### Tuning the volume per atom of K2BiPCO7 (P2_1/m) by strain along [100] under uniaxial stress

At which strain along [100] under uniaxial stress does the volume per atom of K2BiPCO7 (P2_1/m) reach 17.29 Å³, within 0.02 Å³? This is determined by calculations with PET-MAD-S 1.6 in UPET. The available settings are limited to 0, +1.5, +3 and +4.5 %.

A first run at 0 % gives 17.15 Å³. Result so far: too low. It is known that stretching a crystal usually gives it more volume. Accordingly, +1.5 % was run next and gave 17.25 Å³.

Since the last step fell short, the setting is moved on to +3 %, which gives 17.37 Å³. No setting meets the tolerance. The target of 17.29 Å³ lies between the results for +1.5 % and +3 %, which are neighbouring settings, but neither result is close enough. The closest is +1.5 %, with 17.25 Å³. A straight line between the two results reaches the target at about +2.0 %.

The table below lists each run described above, in the sequence in which it was made.

| strain (%) | volume per atom (Å³) |
|---|---|
| 0 | 17.15 |
| 1.5 | 17.25 |
| 3 | 17.37 |